Going through crystals of space group P2/m that contain carbon to match a formation energy

We're looking through 8 crystals of space group P2/m that contain carbon for a formation energy of -0.68 eV/atom, with a tolerance of 0.05 eV/atom. The formation energy of each candidate is calculated with PBEsol in the unnamed plane-wave code as we go.

From earlier calculations we already know the volume per atom of each candidate:

| candidate | volume per atom (Å³) |
|---|---|
| CrMoSe2C2 | 14.245 |
| Th3B2C3 | 15.428 |
| TaNb2C3 | 10.989 |
| ZrTa2C3 | 11.450 |
| TiTaNb2C4 | 10.735 |
| CaZrC4 | 12.359 |
| CrMoC2S2 | 12.916 |
| CrMoTe2C2 | 16.170 |

Earlier results for crystals of space group P2/m that contain carbon show that those with a larger volume per atom mostly have a higher formation energy, so we use that to choose.

The first candidate is CrMoC2S2, and it gives 0.46 eV/atom.

That is too high, so a crystal with a smaller volume per atom comes next: TiTaNb2C4, with a volume per atom of 10.735 Å³. It gives -0.75 eV/atom.

From a straight line through the last two results, we'd want a volume per atom around 10.861 Å³. That points to TaNb2C3 (10.989 Å³), with a result of -0.66 eV/atom.

This is the crystal that meets -0.68 eV/atom, and we stop.